We seek, among 12 crystals of space group I-42d, one whose longitudinal speed of sound is 10.264 km/s within 0.100 km/s, calculating the longitudinal speed of sound of one candidate at a time with r2SCAN in the unnamed code. Values of mean nearest-neighbour distance from earlier calculations are as follows.

| candidate | mean nearest-neighbour distance (Å) |
|---|---|
| Ge2SnN4 | 1.878 |
| ZnGeSb2 | 2.637 |
| Si2PbN4 | 1.799 |
| ZnSiAs2 | 2.388 |
| InCuTe2 | 2.645 |
| CdSiAs2 | 2.436 |
| LiGaTe2 | 2.665 |
| ZnGeAs2 | 2.445 |
| AlInP2 | 2.419 |
| InAuTe2 | 2.765 |
| CO2 | 1.391 |
| ZnGeP2 | 2.340 |

Among crystals of space group I-42d, a larger mean nearest-neighbour distance has mostly gone with a lower longitudinal speed of sound in earlier results. The choice of candidate follows this trend. Run 1, CdSiAs2: 4.771 km/s. Too low. Next candidate, smaller in mean nearest-neighbour distance: CO2 (1.391 Å), with 10.317 km/s. The result matches the target 10.264 km/s, so this is the crystal looked for. The search stops after two runs.